## Looking for a crystal with a chosen minimum direct gap among crystals that contain silicon

In this part I wanted to find out which of 10 crystals that contain silicon has a minimum direct gap of 3.0 eV, within 0.2 eV. I calculated the minimum direct gap for one candidate at a time with PBEsol in Quantum ESPRESSO. The table below lists the formation energy of each candidate, taken from earlier calculations.

| candidate | structure | formation energy (eV/atom) |
|---|---|---|
| Si3Ge5 | P3m1 | 0.0200 |
| Sc2Si2O7 | C2/m | -3.2712 |
| Si3SnO8 | C2/m | -2.4368 |
| SiGeAs2O | Cc | -0.5364 |
| Si7Sn | Cm | 0.0850 |
| ZrSi3Ge2N8 | Pm | -0.8334 |
| MgSiO3 | Imm2 | -2.7023 |
| HfSi5N8 | Pm | -1.1972 |
| MgSiAs2 | I-42d | -0.2862 |
| Si5Ge | Imm2 | 0.0062 |

Earlier results for crystals that contain silicon show that those with a higher formation energy mostly have a smaller minimum direct gap. I used this to guide my choice.

I began the search with Sc2Si2O7 and obtained 4.6 eV. Since the result was above the target, I moved to a higher formation energy and tried Si3SnO8 (-2.4368 eV/atom), which gave 3.3 eV. The value was too high. I therefore picked HfSi5N8, with a higher formation energy of -1.1972 eV/atom, and got 3.0 eV. This crystal is the one I was looking for, so the search ended there.